For Te (P3_121), the share of Te replaced by Se is varied until the lattice parameter c is 5.67 Å within 0.04 Å. All runs use PBE in GPAW 26.7.0. No settings other than 0, 33.3, 66.7, 83.3 and 100 % are available for runs.

First run at 83.3 %: 5.21 Å. This is too low, and one run does not show which way to go. A second run at 100 % gives 5.06 Å. A straight line through the last two runs reaches the target at about 32 %. The nearest available setting, 33.3 %, gives 5.67 Å. The result is within the tolerance, and the search stops.